Which biaxial strain in the (100) plane gives MnCuO2 (P-1) an effective electron mass of 0.86 mₑ within 0.01 mₑ? Calculations with vdW-DF-cx in SIESTA answer this. The accessible settings are limited to -1.2, 0, +1.2 and +2.4 %.

We start at +2.4 % and obtain 0.94 mₑ.

Since the first run, at the extreme setting, came out too high, the search can only move in one direction. 0 % comes next and gives 0.86 mₑ.

This meets the target within the tolerance, which ends the search.